At what pressure does the lattice parameter b of Cd3TeC (Pmmm) reach 4.3539 Å, within 0.0020 Å? Calculations with PBE in CP2K 2026.2 are used to answer this. Calculations are available only at 0, 1, 2 and 4 GPa.

The first run, at 0 GPa, gives 4.3736 Å.

Given that pressure usually shortens the lattice parameters and that the present value is too high, the next run uses 2 GPa. Its result is 4.3542 Å. The target value 4.3539 Å is reached within the tolerance, which ends the search.